The question in this part is which of 11 films with (110) faces has an electron affinity of 2.718 eV, within 0.100 eV, where the electron affinity is calculated for one candidate at a time with r2SCAN+D3(BJ) in VASP 6.6.1. The crystal structures used here had already been relaxed with PBE before these calculations were carried out.

Earlier calculations provide the band gap of all the candidates, and these values are collected in the following table.

```
candidate,crystal structure,film,band gap (eV)
Li2Te(110),antifluorite,11.5 Å,3.09
Ba2S3(110),I4_1md,8.6 Å,2.49
InAs(110),–,"9 Å, As at the surface",1.07
TlAs(110),–,"9 Å, As at the surface",0.39
Tl2AsP(110),–,"9 Å, P at the surface",0.46
BAs(110),zinc blende,20.4 Å,0.55
In2SbAs(110),–,"9 Å, Sb at the surface",0.85
GeSe2(110),I-42d,12.9 Å,1.71
SnC(110),zinc blende,"9.0 Å, H-capped",1.97
AlCuS2(110),I-42d,9.4 Å,1.73
ZnO(110),rock salt,10.7 Å,0.28
```

Among films with (110) faces, previous results suggest that when the band gap is larger, the electron affinity is mostly smaller, so this relation was used to select candidates.

I started with ZnO(110), and its electron affinity comes out as 4.922 eV. This is too high, so the next candidate should have a larger band gap: SnC(110), with a band gap of 1.97 eV, which gives 2.708 eV. This is close enough to the target of 2.718 eV, so this crystal is the one that was sought, found after two runs.